Crystals of three elements screened for a given transverse speed of sound

We searched 13 crystals of three elements for one with a transverse speed of sound of 3.677 km/s, within 0.100 km/s, calculating the transverse speed of sound of each candidate in turn with SevenNet-0 in SevenNet. The table below gives the mean nearest-neighbour distance for each candidate, taken from calculations made earlier.

```
candidate          mean nearest-neighbour distance (Å)
LuTaO4 (Cmmm)                                    2.031
Nb4CN3 (Cmmm)                                    2.195
Ti4CrN5 (Immm)                                   2.081
Ni2PtSi6 (P-3m1)                                 2.340
In2BiAs (P-4m2)                                  2.779
NiPt2W (P4/mmm)                                  2.732
TiNb3O8 (Cmmm)                                   2.017
LiMn2Se4 (spinel)                                2.515
TaMoC2 (P-3m1)                                   2.243
Sc3InO6 (R3)                                     2.090
Hf2AlN (R-3m)                                    2.418
ScHgF4 (R-3m)                                    2.203
ThNa2F6 (P-62m)                                  2.300
```

The choice of the next candidate followed earlier results for crystals of three elements, in which a larger mean nearest-neighbour distance was mostly accompanied by a lower transverse speed of sound.

ScHgF4 was taken first, and its transverse speed of sound came out at 1.373 km/s.

That was too low, so a crystal with a smaller mean nearest-neighbour distance came next: TiNb3O8, whose mean nearest-neighbour distance was 2.017 Å. It gave 3.627 km/s.

With this result close enough to 3.677 km/s, the search among the crystals was complete.